# Step by step: choosing the biaxial strain in the (0001) plane for a wanted density in Fe3GeS4O (P-6m2)

The task was to find the biaxial strain in the (0001) plane that brought the density of Fe3GeS4O (P-6m2) to 4.058 g/cm³, within 0.010 g/cm³. Each run was a MACE-MPA-0 calculation done in MACE 0.3.16. We could only run calculations at -1.2, 0, +1.2 and +2.4 %, so we limited the search to these settings.

We started at 0 % and got 3.988 g/cm³. We were too low at this stage. Since stretching a crystal usually lowers its density, we moved to −1.2 %, on the side that should correct this. That run gave 4.060 g/cm³. This was within the tolerance, so the search stopped here. By interpolating between the runs, we found that the value would be exactly 4.058 g/cm³ at about −1.17 %.